**Finding a crystal with a given maximum zone-centre phonon frequency without LO shift among crystals of three elements**

Which of 9 crystals of three elements has a maximum zone-centre phonon frequency without LO shift of 343 cm⁻¹, within 9 cm⁻¹? We calculated the maximum zone-centre phonon frequency without LO shift one candidate at a time with SevenNet-0 in SevenNet 0.13.0. The volume per atom of every candidate is available from earlier calculations and is collected here.

```
candidate         volume per atom (Å³)
Nb2CO (P-6m2)                   11.444
Sb2SeO2 (I4/mmm)                17.287
LiNbO3 (R3c)                    11.136
NiPdGe2 (P2_1/c)                15.134
NaBiO2 (R-3m)                   15.575
CuBiO3 (R-3c)                   14.160
NaCoO2 (R-3m)                    9.600
Ba2Br2O (Cmmm)                  31.779
ThAlRh (P-62m)                  20.779
```

For crystals of three elements, earlier results show a lower maximum zone-centre phonon frequency without LO shift mostly where the volume per atom is larger, so this trend guides the search.

1. The search began with Nb2CO, with a result of 516 cm⁻¹.
2. This is too high, so we turned to a crystal with a larger volume per atom: Sb2SeO2, whose volume per atom is 17.287 Å³, gives 349 cm⁻¹.

The target, 343 cm⁻¹, is thus matched within the tolerance, and the search ends with this crystal after two runs.